# Search over strain along [110] under uniaxial stress for a target band gap in BaZrO3 (cubic perovskite)

We run FLEUR MaX-R8.1 with PBE at several values of the strain along [110] under uniaxial stress until the band gap of BaZrO3 (cubic perovskite) lies within 0.01 eV of 3.09 eV. We take the crystal structures as relaxed with PBEsol and do not relax them again. The setup permits runs at -2.4, -1.6, -0.8 and 0 %. No intermediate or further settings enter the calculation.

Starting at 0 %, we find 3.24 eV. The first run uses the outermost setting and returns a value that is too high, so every remaining candidate lies on one side of it. The next run uses -1.6 % and gives 3.15 eV. A straight line through the two latest runs points to about -2.67 %. The closest available setting, -2.4 %, returns 3.09 eV. With this result inside the tolerance around the target of 3.09 eV, the search concludes after three runs.